### Which of the films with (11-20) faces has the wanted electron affinity

Among 13 films with (11-20) faces, we look for one with an electron affinity of 4.0 eV, within 0.1 eV. The electron affinity is calculated for one candidate at a time with PBE in Quantum ESPRESSO. Previous calculations have established the band gap of every candidate. These values are collected in the following table.

| candidate | crystal structure | film | band gap (eV) |
|---|---|---|---|
| Be3Se2O(11-20) | – | 11 Å, O at the surface | 3.165 |
| MgCdTe2(11-20) | P3m1 | 7.0 Å | 2.101 |
| Ge2Sn(11-20) | P3m1 | 8.6 Å, H-capped | 0.626 |
| AlBAs2(11-20) | R3m | 3.7 Å | 1.482 |
| YSc2AlN4(11-20) | R3m | 8.0 Å | 1.652 |
| Pb5TeS4(11-20) | R-3m | 4.3 Å | 1.672 |
| Mg2PCl(11-20) | P3m1 | 9.9 Å | 1.518 |
| Na3BrCl2(11-20) | P-6m2 | 6.0 Å | 3.992 |
| GaAlSb2(11-20) | R3m | 4.4 Å | 1.165 |
| SiGe3(11-20) | P3m1 | 4.0 Å, H-capped | 2.585 |
| AlInP2(11-20) | R3m | 4.0 Å | 2.075 |
| Al2Ga2InSb5(11-20) | R3m | 4.5 Å | 1.155 |
| Sc3InN4(11-20) | R-3m | 6.5 Å | 0.992 |

Earlier results for films with (11-20) faces show that those with a larger band gap mostly have a smaller electron affinity. This trend guides the choice among the candidates.

The first candidate is AlInP2(11-20), whose electron affinity comes out at 3.7 eV. This is too low, so the next candidate should have a smaller band gap: Pb5TeS4(11-20), with 1.672 eV. It gives 3.1 eV. The rule of thumb does not hold for Pb5TeS4(11-20), whose result moved away from the target. Other things besides the band gap matter, so the search continues. Since the value falls short, the search moves to Ge2Sn(11-20), whose band gap of 0.626 eV is smaller. It gives 3.9 eV. The value now falls within the accepted range around the target, so this is the crystal the search was after.